The task is to find the biaxial strain in the (010) plane that brings the minimum direct gap of SiGeSn2O8 (Cmm2) to 0.826 eV, within 0.050 eV, using PBE in VASP. Our options for the calculation are -1.5, 0, +1.5 and +3 %. Any answer has to be one of these.

At 0 %, the first calculation comes out at 1.147 eV.

The result is too high. To find out which way to go, we need a second point, taken at +1.5 %, and it comes out at 0.844 eV. Here the result is inside the tolerance, and the search is done after two runs.